Among 16 crystals of space group P3m1, we looked for a bulk modulus of 55.92 GPa to within 9.00 GPa, calculating one candidate at a time with PET-OMat-S in UPET 0.3.1.

The volume per atom of each candidate was already known from earlier calculations and is listed below.

\begin{tabular}{lr}
\hline
candidate & volume per atom (Å³) \\
\hline
Si7PbC8 & 11.369 \\
Mg4Te2SeS & 29.476 \\
VSi5C6 & 10.684 \\
Zn5Hg3Te8 & 32.215 \\
MnFe2Co7 & 10.730 \\
HfNb2CN2 & 11.460 \\
Mg2Cu4Te3S3 & 23.250 \\
Pt2RhIr & 14.984 \\
Zn5CoO6 & 12.393 \\
TaSi5C6 & 11.118 \\
Ni3CuAg2 & 13.361 \\
SiSn2Pb5 & 38.425 \\
NbSi5C6 & 11.137 \\
Al6AsP5 & 21.299 \\
GaInBP3 & 19.365 \\
ZrCrMo4N6 & 10.187 \\
\hline
\end{tabular}

We used a trend from earlier results for crystals of space group P3m1: those with a larger volume per atom mostly have a lower bulk modulus.

1. For Mg4Te2SeS, the first candidate, the result was 39.51 GPa.
2. The result fell short of the target, so we went to Mg2Cu4Te3S3, whose volume per atom of 23.250 Å³ is smaller. It gave 55.16 GPa.

It was within the tolerance, so this crystal was the one sought and the search stopped.